Finding the biaxial strain in the (111) plane that gives Al4AsP3 (P-43m) the density we want

We run VASP 6.6.1 with PBE on Al4AsP3 (P-43m) and change the biaxial strain in the (111) plane until the density lands on 2.63 g/cm³, within 0.01 g/cm³. The runs are limited to -0.75, 0, +0.75 and +1.5 %, and nothing in between.

Our first try is at -0.75 %, and it comes out at 2.69 g/cm³. Right now we are too high. Here the physics helps: stretching a crystal usually lowers its density. That points us to +0.75 %, which gives 2.63 g/cm³. That falls inside the tolerance around the target, and we are done after two runs.